In this example we wanted to know at which strain along [11-20] under uniaxial stress the volume per atom of MoSi4C5 (P3m1) reached 10.970 Å³, within 0.010 Å³. We answered this with PBEsol calculations in GPAW. We restricted ourselves to 0, +0.8, +1.6 and +2.4 %, because no calculations could be carried out at any other setting.

We started at 0 % and got 10.851 Å³.

At this point the value was too low. We knew that stretching a crystal usually gives it more volume, so we chose +0.8 % as the next setting, on the side that this pointed to. It gave 10.900 Å³.

A linear estimate from the last two runs put the target near +1.94 %. We used +1.6 %, the closest setting we could take, and obtained 10.950 Å³.

We had moved the right way but not far enough. The next run, further on at +2.4 %, gave 10.999 Å³.

Neither +1.6 % nor +2.4 % gave a result within the tolerance, although the target of 10.970 Å³ fell between them, and no setting lay between these two. The best we could do was +1.6 %, at 10.950 Å³. Drawing a straight line between the two results, we estimated that the target would be reached at about +1.93 %.